## Finding the thickness of a film with (11-20) faces that gives LaHg2 (P6/mmm) a wanted work function

Question: at what thickness of a film with (11-20) faces is the work function of LaHg2 (P6/mmm) equal to 3.865 eV, within 0.007 eV? Method: PBEsol calculations with VASP 6.6.1. The choice is limited to 5, 7.5, 10 and 12.5 Å, the only settings at which runs can be made.

A first run at 12.5 Å gives 3.897 eV.

The first result, taken at an end of the range, was too high. That leaves settings on one side only, so we go on with 7.5 Å, which yields 3.867 eV.

This meets the target within the tolerance, and the search ends.